**Crystals of space group I4/mmm with a desired elastic constant C33**

Using SevenNet with SevenNet-l3i5, we screen 10 crystals of space group I4/mmm one by one for an elastic constant C33 of 126 GPa within 9 GPa. The volume per atom of each candidate is known from earlier calculations, as listed below.

| candidate | volume per atom (Å³) |
|---|---|
| CaAg2P2 | 19.1 |
| Ag3W | 17.4 |
| Co4Cu3Ag | 12.3 |
| TmAg2B2C | 13.8 |
| Al10CuPt4 | 17.3 |
| HfH2 | 8.7 |
| Co2Pt3Si10 | 14.7 |
| In2TeO2 | 17.4 |
| Pt2BC2 | 10.9 |
| Ni4Ru5 | 12.6 |

Guided by earlier results, in which crystals of space group I4/mmm with a larger volume per atom mostly show a lower elastic constant C33, the search proceeds accordingly. For In2TeO2, the first candidate, the elastic constant C33 is 73 GPa. Since the value lies below the target, we turn to Al10CuPt4, whose volume per atom is smaller at 17.3 Å³. It gives 132 GPa. This is the crystal sought, found after two runs.